Calculations with PBE in VASP 6.6.1 are used to find the biaxial strain in the (10-10) plane that brings the mean nearest-neighbour distance of Ga7As2P5 (R3m) to 2.421 Å, within 0.002 Å. Calculations can be done at -1.5, 0, +1.5 and +3 % and at no other setting.

The search begins at 0 %, with a result of 2.395 Å. It is known that stretching a crystal usually moves its atoms apart. With the current value too low, the search continues at +3 %, which yields 2.420 Å. The result lies close enough to 2.421 Å, so the search stops after two runs.